**Shear strain between [001] and [110] as a means of setting the maximum zone-centre phonon frequency without LO shift of LaAlO3 (cubic perovskite)**

The aim is to find, by calculation with PBE in the unnamed plane-wave code, the shear strain between [001] and [110] for which the maximum zone-centre phonon frequency without LO shift of LaAlO3 (cubic perovskite) equals 647.01 cm⁻¹ within 0.60 cm⁻¹. Calculations are available at 0, +1.12, +2.25 and +3.38 % and at no other settings.

At 0 %, the starting point, the result is 638.55 cm⁻¹.

The first run was placed at one end of the range of settings, and its result came out too low. Only settings on one side are left to try, so the search moves to +1.12 %, which gives 642.52 cm⁻¹.

A straight line through the last two runs reaches the target at about +2.4 %. The nearest available setting is +2.25 %, which gives 646.59 cm⁻¹.

That is close enough to the target of 647.01 cm⁻¹, so no further run is needed.